The task is to bring the density of AlInP2 (P3m1) to 3.75 g/cm³, within 0.01 g/cm³, by changing the biaxial strain in the (0001) plane. Each run is a MACE-MPA-0 calculation in MACE. Only a fixed set of settings can be used. These are -4.5, -3, -1.5 and 0 %.

The first setting is 0 %. It gives 3.59 g/cm³. The last run gives a value that is too low. The next setting follows from the fact that stretching a crystal usually lowers its density. It is -1.5 %, and it gives 3.67 g/cm³. We draw a straight line through the last two results. It meets the target near -3.0 %. We run at -3 %, the closest setting, and get 3.74 g/cm³. That is within the tolerance, so the search stops here.

Each run is shown below, in the order in which it was made.

| strain (%) | density (g/cm³) |
|---|---|
| 0 | 3.59 |
| -1.5 | 3.67 |
| -3 | 3.74 |